Selecting from zirconium vacancies by defect formation energy

Which of 9 zirconium vacancies has a defect formation energy of 15.36 eV, within 0.50 eV? The defect formation energy is calculated for one candidate at a time with SevenNet-0 in SevenNet.

The table below lists the outward shift of the neighbours of each candidate, taken from earlier calculations.

\begin{tabular}{lrrr}
\hline
candidate & crystal structure & defect & mean outward shift of neighbours (Å) \\
\hline
ZrTi2N3 & P-3m1 & Zr vacancy, cell of 23 atoms & 0.0 \\
Zr3TiO8 & I-42m & Zr vacancy (8-fold site), cell of 23 atoms & 0.2 \\
Zr2N & P4\_2/mnm & Zr vacancy, cell of 23 atoms & 0.2 \\
ZrHf2CN2 & I4/mmm & Zr vacancy, cell of 29 atoms & 0.1 \\
ZrTiNO & R3m & Zr vacancy, cell of 27 atoms & 0.0 \\
ZrO2 & P2\_1/c & Zr vacancy, cell of 23 atoms & 0.2 \\
Zr3GeO8 & I-42m & Zr vacancy (4-fold site), cell of 23 atoms & 0.2 \\
Zr3CN & R3c & Zr vacancy, cell of 29 atoms & 0.2 \\
ZrAlB4 & Pmmm & Zr vacancy, cell of 23 atoms & 0.0 \\
\hline
\end{tabular}

Guiding the choice is a trend seen in earlier results for zirconium vacancies: a larger outward shift of the neighbours mostly goes with a higher defect formation energy.

Starting with the Zr vacancy in ZrTiNO, the calculation gives 0.48 eV. This is too low, so a crystal with a larger outward shift of the neighbours comes next: the Zr vacancy in Zr3TiO8, whose outward shift of the neighbours is 0.2 Å. It gives 15.60 eV. The target of 15.36 eV is met within the tolerance by this crystal, and no further candidates are needed.